**The ionisation energy of films that contain indium and the search for a target value**

The search is among 11 films that contain indium. The target is an ionisation energy of 6.3 eV, within 0.1 eV. Calculations are made singly, with PBE+D3 in CP2K. The crystal structures were relaxed beforehand with PBE. This is a different method.

Earlier calculations give the following values of band gap for the candidates.

| candidate | crystal structure | film | band gap (eV) |
|---|---|---|---|
| Ga2In2AsP3(11-20) | R3m | 6.1 Å | 0.57 |
| AlGaInN3(11-20) | P3m1 | 4.9 Å | 0.75 |
| GaInAsN(11-20) | R3m | 3.7 Å | 1.26 |
| In2PN(11-20) | P3m1 | 7.8 Å | 0.66 |
| AlInO3(11-20) | R3c | 10.4 Å | 1.72 |
| GaIn4As3P2(100) | Imm2 | 8.5 Å | 0.90 |
| Al2Ga2InSb5(100) | Imm2 | 6.7 Å | 0.19 |
| ZnIn2Se4(101) | I-42m | 5.2 Å | 1.38 |
| In2S3(10-11) | R-3c | 11.0 Å | 1.03 |
| Al4InN5(10-10) | – | 14 Å, In at the surface | 0.75 |
| GaInBi2(11-20) | P3m1 | 7.0 Å | 0.36 |

The choice is guided by earlier results for films that contain indium. In these, a larger band gap mostly went with a higher ionisation energy. A first calculation is made for Al4InN5(10-10). It gives 4.7 eV. The value is too low. The next candidate, AlInO3(11-20), has a larger band gap (1.72 eV). For it, 6.7 eV is obtained. From a straight line through the last two results, about 1.53 eV is expected for the band gap. ZnIn2Se4(101) is nearest among those left, with 1.38 eV. It gives 6.3 eV. This crystal is accordingly the one looked for, and no further crystals are examined.